Calculations with r2SCAN in VASP 6.6.1 are used to determine the biaxial strain in the (0001) plane at which La5Pb3 (P6_3/mcm) attains a density of 7.80 g/cm³, to within 0.01 g/cm³. Only the settings -1.2, 0, +1.2 and +2.4 % are open to calculation, which means that the value in question has to be located within this fixed set.

Starting at 0 %, one obtains 7.70 g/cm³.

It is known that stretching a crystal usually lowers its density. With the current value too low, this fixes the side on which the search must continue, and the run with -1.2 % returned 7.80 g/cm³.

With this value inside the tolerance, the search comes to an end.